Which of 14 crystals of space group Cm has a minimum direct gap of 2.47 eV, within 0.10 eV? I calculate the minimum direct gap with LDA in VASP, one candidate at a time. For each candidate, the mean nearest-neighbour distance is known from earlier calculations and is given here.

```
candidate	mean nearest-neighbour distance (Å)
TiZnWO6	1.82
Sc5SbTe5Se4	2.70
LaYO3	2.26
Zn2Al3GaO8	1.89
Ge4SN4O	1.84
AlGa4InN6	1.93
AlGa5AsP5	2.30
MgZnO2	1.95
GaInS3	2.38
Si3Ge5	2.38
Li2MgSiSe3S	2.28
Zn5CdO6	1.96
Y3AlGaIn3N8	2.23
Cs2Hg2Sb2SeS5	2.66
```

Among crystals of space group Cm, a larger mean nearest-neighbour distance mostly goes with a smaller minimum direct gap, as earlier results show. This tells me which candidate to try.

I start with Cs2Hg2Sb2SeS5, whose minimum direct gap comes out as 1.31 eV. That is too low, so I turn to a crystal with a smaller mean nearest-neighbour distance: AlGa5AsP5, whose mean nearest-neighbour distance is 2.30 Å. It gives 0.91 eV. For AlGa5AsP5 the result went against the rule of thumb and away from the target. This tells me that more than the mean nearest-neighbour distance matters, and I go on with the search. To bring the value up, I go to a crystal with a smaller mean nearest-neighbour distance: Ge4SN4O (1.84 Å). It gives 2.75 eV. That is too high, so I turn to a crystal with a larger mean nearest-neighbour distance: AlGa4InN6, whose mean nearest-neighbour distance is 1.93 Å. It gives 1.72 eV. From the last two results, a straight line suggests a mean nearest-neighbour distance near 1.86 Å. I take Zn2Al3GaO8, the nearest of those left at 1.89 Å, and obtain 2.47 eV. So this is the crystal the search was after, and I stop here.